For AlGa3As2N2 (Cmm2), where does the in-plane stress hit -3.071 GPa, to within 0.300 GPa, as we vary the biaxial strain in the (001) plane? We find out with PBEsol in VASP 6.6.1. Keep in mind, though, that runs are possible at -2, -1, +1 and +2 % and nowhere in between.

Our opening run at +1 % yields 1.334 GPa. The value so far is too high, and since more stretching needs more tensile stress, the next setting to try is -1 %, which gives -1.321 GPa. A straight line through the last two runs reaches the target at about -2.3 %. The nearest setting we can use is -2 %, and it gives -2.937 GPa. This lands close enough to -3.071 GPa, so we are done after three runs.